We seek a crystal among 14 crystals that contain cobalt with a formation energy of -0.1655 eV/atom, within 0.0300 eV/atom. The formation energy is computed for one candidate at a time. The calculations use r2SCAN in GPAW 26.7.0. The mean nearest-neighbour distances below are taken from earlier calculations, one per candidate.

| candidate | mean nearest-neighbour distance (Å) |
|---|---|
| TaCo6W (Fm-3m) | 2.5357 |
| CoCuRhIr (P3m1) | 2.5832 |
| CoPt3Si3Ge (Pm) | 2.3664 |
| NbCo2Ir (Heusler) | 2.6106 |
| Al6CoPtRu4 (P4/mmm) | 2.5550 |
| TaCoIrRu (Pmmm) | 2.6779 |
| CoNiPtSi3 (Pmm2) | 2.3274 |
| CoWSi (half-Heusler) | 2.3924 |
| CoPt3Si4 (Pm) | 2.3581 |
| Co3S4 (Fd-3m) | 2.1614 |
| Ba2CoWO6 (Fm-3m) | 2.1381 |
| CoNiSi2 (Pmc2_1) | 2.2641 |
| MgCo6P4 (P-6m2) | 2.2581 |
| CoPdSi (P6_3/mmc) | 2.4162 |

We limit the rule to crystals that contain cobalt. For these, earlier results show that a larger mean nearest-neighbour distance mostly means a higher formation energy. The next candidate is chosen accordingly.

The first candidate is CoWSi. Its formation energy comes out as -0.0223 eV/atom.

Too high. The next candidate needs a smaller mean nearest-neighbour distance. We take CoPt3Si4, at 2.3581 Å. The result is -0.6243 eV/atom.

A linear estimate asks for a mean nearest-neighbour distance of about 2.3842 Å. Of the remaining crystals, CoPt3Si3Ge is nearest, with 2.3664 Å. This gives -0.5610 eV/atom.

Final step: no candidate qualifies. The results so far call for a mean nearest-neighbour distance between 2.3664 Å and 2.3924 Å. The search rule points to the same range. None of the candidates not yet tried lies there. Of all three runs, the closest result was -0.0223 eV/atom, for CoWSi.